# Finding the pressure at which InI (Cmcm) reaches a target minimum direct gap

Here the task is to find which pressure gives InI (Cmcm) a minimum direct gap of 0.71 eV, within 0.02 eV, and LDA calculations in SIESTA 5.4.2 do the work. What we have to work with is a fixed set of settings, namely 0, 1, 2, 3 and 4 GPa.

First we try 0 GPa. That gives 0.92 eV. The first run lay at the limit of the available settings, and its value is too high. Of the settings left, 1 GPa is taken next. The result is 0.81 eV.

A straight line through the last two runs reaches the target at about 1.9 GPa. The nearest setting we can use is 2 GPa, and it gives 0.72 eV. This lands close enough to 0.71 eV, so we are done after three runs.

Below, the runs we just went through are gathered into a single table, kept in the order they were done.

```
pressure (GPa)  minimum direct gap (eV)
0                                  0.92
1                                  0.81
2                                  0.72
```